## Finding the pressure that gives InAg3 (Cu3Au type) a target product of resistivity and mean free path

At which pressure does the product of resistivity and mean free path of InAg3 (Cu3Au type) come to 8.32 ×10⁻¹⁶ Ω m², within 0.04 ×10⁻¹⁶ Ω m²? To answer this, PBEsol calculations are run in VASP at several settings. Runs are available only at the following settings: 0, 5, 10, 15 and 20 GPa.

At 5 GPa, the first calculation gives 8.87 ×10⁻¹⁶ Ω m².

The result lies above the target. With only one run, the direction is not yet known, so the next run is placed at 0 GPa. It gives 9.08 ×10⁻¹⁶ Ω m².

A linear estimate from the last two results places the target near 18.1 GPa. The next run is therefore at 20 GPa, the closest setting available, and it gives 8.32 ×10⁻¹⁶ Ω m².

With this result inside the tolerance, the workflow stops, having used three runs in total.

All of the runs from the steps above are collected here in the order they were carried out.

| pressure (GPa) | resistivity × mean free path (×10⁻¹⁶ Ω m²) |
|---|---|
| 5 | 8.87 |
| 0 | 9.08 |
| 20 | 8.32 |